The aim is to find which of 10 films with (11-20) faces has an electron affinity of 4.412 eV, within 0.070 eV. The electron affinity is calculated for one candidate at a time with rev-vdW-DF2 in VASP. Before the calculations, the structures were relaxed using r2SCAN.

The following table gives the band gap of every candidate. These values come from earlier calculations.

```
candidate        crystal structure             film  band gap (eV)
Ga3AlAs4(11-20)               P3m1           10.0 Å            1.3
AlGa2As3(11-20)               P3m1           10.0 Å            0.8
InSb(11-20)               wurtzite            4.6 Å            1.3
ZnCdO2(11-20)                 P3m1           10.1 Å            0.6
Si2Ge3Sn(11-20)               P3m1  8.1 Å, H-capped            1.1
Ca2TeSe(11-20)                 R3m            9.5 Å            2.2
ZnCdSe2(11-20)                P3m1            6.2 Å            1.8
Si3GeSn2(11-20)               P3m1  8.2 Å, H-capped            1.0
In2AsP(11-20)                  R3m           10.6 Å            0.7
CdGeO3(11-20)                 R-3c            5.3 Å            1.2
```

Among films with (11-20) faces, a larger band gap has mostly gone together with a smaller electron affinity in earlier results, and the choice was made accordingly. The first candidate is Ca2TeSe(11-20), with an electron affinity of 3.095 eV. Since the value is too low, the next candidate should have a smaller band gap. Ga3AlAs4(11-20) (1.3 eV) is chosen and gives 4.063 eV. A straight line through the last two results puts the target at a band gap of about 1.0 eV. Of the crystals left, Si3GeSn2(11-20) comes nearest, at 1.0 eV, and gives 3.670 eV. The result for Si3GeSn2(11-20) moved away from the target, against the rule of thumb. The band gap therefore does not determine the result alone. Because the result is too low, ZnCdO2(11-20) is calculated next, as its band gap of 0.6 eV is smaller. It gives 5.257 eV. A straight line through the last two results puts the target at a band gap of about 0.8 eV. Of the candidates left, AlGa2As3(11-20) comes nearest, with 0.8 eV, and it gives 4.419 eV. This is the crystal being searched for, and the search ends after five runs.